Target: density of AlSb (zinc blende) equal to 4.15 g/cm³ ± 0.03 g/cm³, varying the share of Sb replaced by As. Method: PBEsol, run in Quantum ESPRESSO. Only the settings 0, 25, 50, 75 and 100 % can be computed.

A first calculation at 50 % returns 4.02 g/cm³.

The value falls short of the target, and the direction of the dependence is not yet known. A second run at 0 % gives 4.24 g/cm³.

A straight line through the two most recent runs puts the target at roughly 20 %. The next run uses 25 %, the closest possible setting, and yields 4.14 g/cm³.

The deviation from 4.15 g/cm³ is within the tolerance. The search is complete after three runs.